At which strain along [001] under uniaxial stress does the volume per atom of HfSi3O8 (C2) reach 17.91 Å³, within 0.03 Å³? Calculations with PET-OMAD-S in UPET 0.3.1 answer this. Calculations are available only at the following settings: -1.6, -0.8, 0, +0.8 and +1.6 %.

A first calculation at +1.6 % yields 18.27 Å³. The value so far is too high. Since stretching a crystal usually gives it more volume, the next run moves to 0 %, which gives 18.02 Å³. The last two runs, joined by a straight line, point to about -0.70 %. The run at -0.8 %, the nearest setting, gives 17.89 Å³. That falls within the tolerance, which ends the search. It took three runs in total.